# Strain along [001] under uniaxial stress as a control on the volume per atom of Li2O (antifluorite)

The task: find the strain along [001] under uniaxial stress at which Li2O (antifluorite) has a volume per atom of 8.21 Å³, within 0.02 Å³. We calculate with PBEsol in Quantum ESPRESSO 7.5. We treat the settings as a discrete list: 0, +1.5, +3 and +4.5 %. A run at any value outside this list is not possible.

Our first setting is 0 %. It gives 8.01 Å³.

The last value is too low, and stretching a crystal usually gives it more volume. So we step to +1.5 %, where the calculation returns 8.11 Å³.

A linear estimate from the last two runs points to about +3.0 %. We run at +3 %, the closest setting we have, and get 8.22 Å³.

This result meets the target within the tolerance, and the search ends.